Selecting one of the crystals that contain aluminium by its formation energy

With PBE in VASP 6.6.1, 9 crystals that contain aluminium are calculated one at a time until a formation energy within 0.03 eV/atom of -0.21 eV/atom is found.

For each candidate, the volume per atom is already available from previous calculations, as follows.

```
candidate   structure  volume per atom (Å³)
YAl3In4N8          Cm                 14.07
Al5GaSb5P          Pm                 28.43
SmV2Al8Ga2       Cmcm                 17.30
AlIn2As3           Cm                 27.40
Al4GaBN6           Cm                 10.03
Al2Ga3InN6         Pm                 12.02
AlCoBi2O6      P4/mmm                 10.93
Al5Ni2       P6_3/mmc                 14.25
Al6NiCu         P-6m2                 15.30
```

Earlier results for crystals that contain aluminium show that those with a larger volume per atom mostly have a higher formation energy. This guides the choice of candidates.

Candidate 1: Al4GaBN6. Result: -1.06 eV/atom.

This is too low, so a crystal with a larger volume per atom is taken next: AlIn2As3, with 27.40 Å³. It gives -0.31 eV/atom.

Below target. Next: Al5GaSb5P, larger volume per atom (28.43 Å³). Result: -0.21 eV/atom.

That identifies the crystal in question, and the search stops here.